Choice of the share of As replaced by N for a given mean nearest-neighbour distance of GaAs (zinc blende)

We search for the share of As replaced by N that brings the mean nearest-neighbour distance of GaAs (zinc blende) to 2.04 Å ± 0.03 Å. All runs use PET-MAD-S 1.6 in UPET 0.3.1. Only the settings 0, 25, 50, 75 and 100 % can be used.

At 25 %, the first run gives 2.20 Å.

The value is above the target. To find the direction, we run at 50 % and get 2.14 Å.

A straight line through the last two runs reaches the target at about 92 %. The nearest available setting is 100 %. It gives 1.95 Å.

A linear estimate from the last two runs puts the target near 76 %. We run at 75 %, the closest setting, and get 2.06 Å.

This lies within the tolerance. The search stops here, after four runs.